Finding the biaxial strain in the (100) plane that gives In2Cd3SiO8 (Cm) a target mean nearest-neighbour distance

For In2Cd3SiO8 (Cm), we search for the biaxial strain in the (100) plane that gives a mean nearest-neighbour distance of 2.0151 Å within 0.0009 Å, using MACE-MPA-0 in MACE. Runs exist only at the following settings: -2, -1, 0, +1 and +2 %.

The search begins at +1 %, which gives 2.0206 Å.

The current value is too high, and stretching a crystal usually moves its atoms apart. The search therefore continues with 0 %, where it finds 2.0175 Å.

The last two runs, joined by a straight line, point to about −0.8 %. The closest available setting, −1 %, gives 2.0130 Å.

Between −1 % and 0 % the result passes the target of 2.0151 Å, but both values stay outside the tolerance and no further setting is available. The best result is 2.0130 Å, at −1 %. A straight line through the two results reaches the target at about −0.5 %.

This table collects the runs described so far and keeps their order of execution.

```
strain (%)  mean nearest-neighbour distance (Å)
1                                        2.0206
0                                        2.0175
−1                                       2.0130
```